Finding the strain along [100] under uniaxial stress that gives BaSrRu2O6 (Amm2) the wanted volume per atom

Task: find the strain along [100] under uniaxial stress at which the volume per atom of BaSrRu2O6 (Amm2) reaches 13.317 Å³, within 0.006 Å³. Calculations use MACE-MPA-0 in MACE 0.3.16. Results can be obtained only for 0, +1, +2 and +3 %.

Start at +1 %. Result: 13.233 Å³. The value so far is too low. Since stretching a crystal usually gives it more volume, the next setting is +2 %. It gives 13.274 Å³. A linear estimate puts the target near +3.0 %. The run at +3 %, the nearest available, gives 13.314 Å³. The result is close enough to 13.317 Å³. The search ends here, after three runs.